# Crystals of three elements screened by formation energy

The question was which of 10 crystals of three elements had a formation energy of -0.733 eV/atom, within 0.090 eV/atom. It was answered by PBE+U calculations in VASP 6.6.1, one candidate after another.

The table below gives the known mean atomic mass of each candidate.

| candidate | structure | mean atomic mass (u) |
|---|---|---|
| Pr2GdGa12 | Immm | 85.05 |
| GdCo3Si2 | Imma | 65.04 |
| EuNi2Bi2 | P4/nmm | 137.46 |
| Gd6Be15Pd8 | Fm-3m | 66.55 |
| CrCuF5 | Pnma | 30.08 |
| Gd5Mg2As6 | Pbam | 98.80 |
| Eu2Ni15Mo2 | R-3m | 72.43 |
| VCr3O6 | R3 | 30.29 |
| MnSbO3 | C2/m | 44.94 |
| V2FeF9 | P-3m1 | 27.39 |

Among crystals of three elements, a higher mean atomic mass mostly went with a higher formation energy in earlier results, and the search made use of this.

Pr2GdGa12 was taken as the first candidate. Its formation energy was -0.397 eV/atom. The value exceeded the target, so the search moved to a lower mean atomic mass, taking Eu2Ni15Mo2 (72.43 u). It gave -0.056 eV/atom. Eu2Ni15Mo2 did not follow the rule of thumb, and its result lay further from the target. The mean atomic mass was thus not all that counted, and the search went on. To bring the value down, a lower mean atomic mass was needed. MnSbO3, with a mean atomic mass of 44.94 u, came next and gave -1.765 eV/atom. The straight line through the two latest results met the target at a mean atomic mass of about 61.54 u, and GdCo3Si2, at 65.04 u, was the nearest candidate left. It gave -0.685 eV/atom. This crystal satisfied the target within the tolerance, and no further candidates were checked.